The target is a volume per atom of 27.18 Å³ for GaIn2As3 (P6_3mc), within 0.04 Å³, and the setting to be found is the biaxial strain in the (0001) plane. All runs use PBE in GPAW. Runs are possible at -1, -0.5, 0, +0.5 and +1 % and at no other setting.

Starting at +0.5 %, the calculation gives 27.82 Å³. With the result too high, the choice of the next setting follows from the fact that stretching a crystal usually gives it more volume. Running 0 % gives 27.61 Å³. A straight line through the last two runs reaches the target at about -1.02 %. The nearest available setting is -1 %, which gives 27.19 Å³. That is within the accepted range of the target, so the search finishes here.